Goal: an effective electron mass of 0.493 mₑ (tolerance 0.020 mₑ) among 9 crystals of three elements. Method: PBE+D3 in CP2K 2026.2, one candidate per run. The crystal structures were relaxed beforehand with r2SCAN.

From earlier calculations I already have the band gap for every candidate, as shown in the following table.

```
candidate         band gap (eV)
LaHO2 (P2_1/m)            4.063
Cd4Te3Se (I-42m)          0.576
SnSiO4 (Pnc2)             2.511
Mg3SeS2 (R3)              2.978
Ag3AsS3 (C2/c)            1.714
SiGeO4 (P2_1/c)           2.977
Zn4Te3Se (I-42m)          1.129
Cd4H5F3 (P-43m)           0.831
SiSn3O8 (P2)              1.654
```

To choose among the candidates, I rely on earlier results for crystals of three elements, which show that those with a larger band gap mostly have a larger effective electron mass. Starting candidate: Cd4H5F3, result 0.324 mₑ. Since the value falls short of the target, I took SiSn3O8, whose band gap is larger at 1.654 eV. The result was 0.211 mₑ. Against the rule of thumb, SiSn3O8 moved away from the target. Since the band gap does not decide everything, I carried on. To bring the value up, I picked SiGeO4, with a larger band gap (2.977 eV), and got 0.358 mₑ. The result is below the target. Next came LaHO2, with a larger band gap of 4.063 eV, which gave 0.498 mₑ. This crystal is the one I was looking for.